## Which of the crystals that contain silver has the wanted effective electron mass?

Among 14 crystals that contain silver, I look for one with an effective electron mass of 0.212 mₑ, allowing 0.020 mₑ either way. Each candidate is calculated separately with PBE in FLEUR MaX-R8.1. The table shows the band gap of the candidates, taken from earlier calculations.

| candidate | band gap (eV) |
|---|---|
| Ba2LiAgF6 (Fm-3m) | 2.689 |
| YAgO2 (R-3m) | 1.117 |
| NaAgIBr (R3m) | 1.925 |
| Cs2GaAgCl6 (P-3m1) | 2.360 |
| LiAgF2 (P3m1) | 1.668 |
| CsRbInAgCl6 (F-43m) | 0.999 |
| Ag3Br2Cl (P-3m1) | 0.729 |
| Li2AgF3 (P6_3/mcm) | 1.700 |
| Ca2InAgO4 (P4/mmm) | 1.316 |
| NaLi4Ag3S4 (P-43m) | 1.062 |
| AlAgTe2 (I-42d) | 1.042 |
| AgBiO2 (R-3m) | 0.946 |
| RbAgIBr (R3m) | 2.097 |
| TaNbAg2O6 (R3) | 2.036 |

Earlier results on crystals that contain silver link a larger band gap to a larger effective electron mass in most cases, and I rely on that when picking candidates.

For Cs2GaAgCl6, the first crystal I calculate, the result is 0.734 mₑ. That is too high, so I turn to a crystal with a smaller band gap: AlAgTe2, whose band gap is 1.042 eV. It gives 0.103 mₑ. A straight line through the last two results puts the target at a band gap of about 1.270 eV. Of the crystals left, Ca2InAgO4 comes nearest, with 1.316 eV, and it gives 0.340 mₑ. If I draw a straight line through the last two results, the target falls at a band gap of about 1.168 eV. The closest remaining candidate is YAgO2, at 1.117 eV, and it yields 0.311 mₑ. To bring the value down, I go to a crystal with a smaller band gap: NaLi4Ag3S4 (1.062 eV). It gives 0.199 mₑ. So this is the crystal the search was after, and I stop here.